Finding the biaxial strain in the (0001) plane at which CdHgC2O6 (R-3) reaches a wanted band gap

For CdHgC2O6 (R-3), we ask which biaxial strain in the (0001) plane gives a band gap of 1.351 eV, with a tolerance of 0.020 eV, and answer it with PW91 runs in SIESTA. All structures had been relaxed with PBE before these calculations. Runs can be performed at 0, +1.5, +3 and +4.5 %, but not at any intermediate setting.

Starting at 0 %, we obtain 1.654 eV. A value that is too high at an end setting leaves only one direction open. Moving that way, we try +1.5 % next and find 1.572 eV. Fitting a straight line to the last two runs gives about +5.5 %. Running at +4.5 %, the nearest setting, yields 1.343 eV. That result meets the target of 1.351 eV within the tolerance, and we stop after three runs.